Searching among crystals that contain arsenic for a given minimum direct gap

Among 9 crystals that contain arsenic, we look for one whose minimum direct gap is 1.7 eV, to within 0.1 eV. Each candidate is calculated in turn with LDA, using Elk 10.4.9. Before these calculations were made, the structures were relaxed with PBEsol, a different method. What we know in advance is the mean atomic mass of each candidate, shown in the table below.

```
candidate  structure  mean atomic mass (u)
In2BAsP2        Imm2                    63
Al3Sb2As       I-4m2                    67
KSnAs         P6_3mc                    78
RbMg4As2P     P4/mmm                    45
CsSnAs        P6_3mc                   109
Ca3AsN          Pnma                    42
AlBAs2         P-4m2                    47
Al3As2P        I-4m2                    44
Ga3As2P         P3m1                    65
```

In earlier results for crystals that contain arsenic, the crystals whose mean atomic mass is higher mostly have a minimum direct gap that is smaller. This trend guides the choice. Starting with AlBAs2, we find a minimum direct gap of 0.6 eV. The result lies below the target. We therefore turn to a crystal with a lower mean atomic mass, namely Al3As2P (44 u), and obtain 1.7 eV. Since the result is within the tolerance, the search has found its crystal.